Using PBE in GPAW, I searched for the pressure at which the lattice parameter a of Si3P4 (P6_3/m) equals 9.7782 Å, within a tolerance of 0.0040 Å. As it stands, we can compute results at 0, 0.5, 1, 1.5 and 2 GPa and at no other settings.

I began at 0 GPa, which gave 9.7990 Å. It is known that pressure usually shortens the lattice parameters. As the value was too high, the next run used 1 GPa, and the result was 9.7537 Å. A linear estimate from the last two runs places the target at about 0.46 GPa. I ran the nearest available setting, 0.5 GPa, and obtained 9.7758 Å. With this result the target is met within the tolerance, after three runs.